To find out which thickness of a film with (001) faces brought the mean nearest-neighbour distance of GeO2 (I4_1/amd) to 1.8930 Å (within 0.0005 Å), I did a series of calculations in Quantum ESPRESSO 7.5 with PBEsol. Only the settings 6.8, 9.1, 11.4 and 13.7 Å were available for runs, so I could not check anything in between.

The first run, at 9.1 Å, gave 1.8871 Å. Too low, and one point was not enough to know the direction. A second run at 11.4 Å gave 1.8851 Å. The step had been in the wrong direction, so I turned around and ran 6.8 Å on the other side. That gave 1.8933 Å. Since that was close enough to 1.8930 Å, no further runs were needed.